Take Sn (diamond). We change its biaxial strain in the (110) plane until the longitudinal speed of sound is 3.475 km/s, within 0.007 km/s. The calculations are PBEsol, done in Quantum ESPRESSO. There are runs at 0, +0.75, +1.5 and +2.25 %. Those are the only settings we can use.

First try: 0 %. That gives 3.555 km/s.
With the extreme setting yielding an excessive value in the first run, the remaining candidates all lie on a single side. The subsequent calculation at +0.75 % returns 3.522 km/s.
Use the last two points for a linear estimate. That gives about +1.82 %. The available setting nearest to it is +1.5 %, with 3.475 km/s.
That result falls inside the tolerance. The search ends here, with three runs in total.

Below is the full list of runs. Each row is one run, in the order it was made.

| strain (%) | longitudinal speed of sound (km/s) |
|---|---|
| 0 | 3.555 |
| 0.75 | 3.522 |
| 1.5 | 3.475 |